The target is a maximum zone-centre phonon frequency without LO shift of 435.5 cm⁻¹, within 20.0 cm⁻¹, among 10 crystals of two elements. Calculations with PET-MAD-S 1.6 in UPET 0.3.1 were done for one candidate at a time. The table below gives the mean atomic mass of every candidate, which was known beforehand.

| candidate | structure | mean atomic mass (u) |
|---|---|---|
| Zr3C2 | P6_3/mmc | 59.54 |
| TiZn | CsCl type | 56.62 |
| Nb2W3 | Fmmm | 147.47 |
| VN | WC type | 32.47 |
| TiNb3 | P4/mmm | 81.65 |
| Mg3In | Cu3Au type | 46.93 |
| Li3Sb | P6_3/mmc | 35.65 |
| ZnS | P6_3mc | 48.72 |
| ZnCu2 | I4/mmm | 64.16 |
| OsPb | P2_13 | 198.71 |

Previous results indicate that, for crystals of two elements, those with a higher mean atomic mass tend to have a lower maximum zone-centre phonon frequency without LO shift. I used this to select the candidates.

For the first candidate, Nb2W3, the maximum zone-centre phonon frequency without LO shift is 188.4 cm⁻¹. As this is too low, a crystal with a lower mean atomic mass was needed, and ZnCu2, at 64.16 u, gives 201.5 cm⁻¹. The result falls short of the target, so VN was chosen for its lower mean atomic mass (32.47 u). It gives 614.4 cm⁻¹. Based on a straight line through the last two results, the mean atomic mass needed is about 46.20 u. The closest remaining candidate is Mg3In (46.93 u), giving 249.3 cm⁻¹. The last two results give a linear estimate of about 39.56 u for the mean atomic mass. Among those left, Li3Sb comes nearest at 35.65 u, and its result is 425.3 cm⁻¹. This is close enough to 435.5 cm⁻¹ to meet the tolerance, so this crystal is the one that was wanted.